Among 13 crystals that contain nickel, one with an elastic constant C13 of 81.2 GPa (tolerance 4.0 GPa) is sought. Candidates are calculated one after the other with PBEsol in the unnamed plane-wave code.

Earlier calculations provide the volume per atom for every candidate, as summarised below.

\begin{tabular}{lrr}
\hline
candidate & structure & volume per atom (Å³) \\
\hline
ThNi2P2 & P4/nmm & 14.73 \\
ZrNiSi4 & R-3m & 15.41 \\
Ti2Al2NiCu2Pt & P-4m2 & 13.44 \\
Co3Ni2Pt & I4\_1/amd & 11.28 \\
NbNi3 & P6\_3/mmc & 11.89 \\
Ti5Ni3 & P4/mmm & 13.92 \\
Al2NiRh & P4/mmm & 12.47 \\
InNi3Sn2 & P6/mmm & 16.78 \\
Ni5SiAs & P4/mmm & 11.48 \\
NiIr2Si6 & I4/mmm & 14.48 \\
NbAlNiRu & P4mm & 13.73 \\
TiAlNiRu & P4mm & 13.13 \\
NbAl5Ni2 & I4/mmm & 13.74 \\
\hline
\end{tabular}

In earlier results for crystals that contain nickel, crystals with a larger volume per atom were mostly found to have a lower elastic constant C13. This is taken into account when selecting the next candidate. The search begins with TiAlNiRu. Its calculated elastic constant C13 is 124.4 GPa. The result lies above the target. We therefore move to a larger volume per atom and calculate NiIr2Si6 (14.48 Å³), which yields 173.6 GPa. This does not follow the rule of thumb: NiIr2Si6 takes the result away from the target. Other factors besides the volume per atom play a part, and the search goes on. Since the value is too high, the next candidate is InNi3Sn2, with a larger volume per atom of 16.78 Å³. Its result is 74.5 GPa. The result lies below the target. We therefore move to a smaller volume per atom and calculate ZrNiSi4 (15.41 Å³), which yields 80.7 GPa. Since this is within the tolerance of the target, no further crystals need to be examined.